Band gap among crystals that contain aluminium

For 14 crystals that contain aluminium, the band gap is not yet known. The crystal that reaches 5.179 eV, within 0.200 eV, is located by calculating the candidates successively with SCAN in VASP. Listed below is the mean nearest-neighbour distance of each candidate, as found in earlier calculations.

| candidate | mean nearest-neighbour distance (Å) |
|---|---|
| AlP (wurtzite) | 2.36 |
| Al2Ni5Pt (R-3m) | 2.40 |
| Al2CdS4 (spinel) | 2.44 |
| TiAl (CsCl type) | 2.74 |
| YAlO3 (R3m) | 1.92 |
| La2ScAlO6 (R-3) | 2.03 |
| Sc3Al3Ga2Ru (P-62m) | 2.65 |
| ZrAlNi2 (Heusler) | 2.62 |
| AlRu (CsCl type) | 2.57 |
| Al3Ga2InP6 (Cm) | 2.37 |
| Al6Sb3As2P (Cm) | 2.48 |
| CsAlF4 (I-4m2) | 1.91 |
| Al2O3 (R3m) | 1.86 |
| AlSb (wurtzite) | 2.67 |

Among crystals that contain aluminium, a larger mean nearest-neighbour distance has generally gone together with a smaller band gap in earlier results, and the search makes use of this.

CsAlF4 is calculated first and gives 7.613 eV. As the result exceeds the target, the next candidate should have a larger mean nearest-neighbour distance. Al3Ga2InP6, with 2.37 Å, gives 1.815 eV. The last two results, joined by a straight line, suggest a mean nearest-neighbour distance of about 2.10 Å. Among the candidates not yet calculated, La2ScAlO6 (2.03 Å) is closest. It gives 4.992 eV. This crystal is the one sought, and the search concludes after three runs.